We look for the thickness of a film with (10-10) faces at which AlP (wurtzite) has a mean nearest-neighbour distance of 2.3304 Å, within 0.0020 Å, and run PET-MAD-S 1.6+D3(BJ) calculations in UPET 0.3.1 to find it. We pick the answer from 6.7, 10, 13.4 and 16.7 Å, because those are the only settings we can run.

Our first run uses 6.7 Å and returns 2.2886 Å. Our first run sits at an extreme setting, and its value comes out too low. Only settings on one side remain, so we try 10 Å next, which gives 2.3109 Å. Since the last step helps but is too small, we go on to 16.7 Å and obtain 2.3306 Å. We reach the target with 16.7 Å, which gives 2.3306 Å.